The question here is which of 9 crystals of space group Cm that contain sulfur has a mean nearest-neighbour distance of 2.74 Å to within 0.02 Å. We calculate the mean nearest-neighbour distance candidate by candidate with r2SCAN+rVV10, using VASP 6.6.1.

The table below gives the mean atomic mass of each candidate, which is known beforehand.

| candidate | mean atomic mass (u) |
|---|---|
| Mg2CdGeS4 | 45.2 |
| Bi3SbTe2Se2S2 | 122.6 |
| MgZn2CdSeS3 | 55.3 |
| GaInS2 | 62.2 |
| TaWS4 | 82.2 |
| Mo4Se7S | 80.7 |
| Bi3SbTe4S2 | 132.3 |
| MoSn2Se3S3 | 74.1 |
| Sb4Te3S3 | 96.6 |

Earlier results for crystals of space group Cm that contain sulfur show that those with a higher mean atomic mass mostly have a larger mean nearest-neighbour distance, and we use this to guide the choice among them.

First in line is MgZn2CdSeS3. Its mean nearest-neighbour distance is 2.39 Å. The value lies below the target, so we move to Sb4Te3S3, whose higher mean atomic mass of 96.6 u should help. It gives 2.75 Å. The result falls within the tolerance, so this is the crystal the search was after.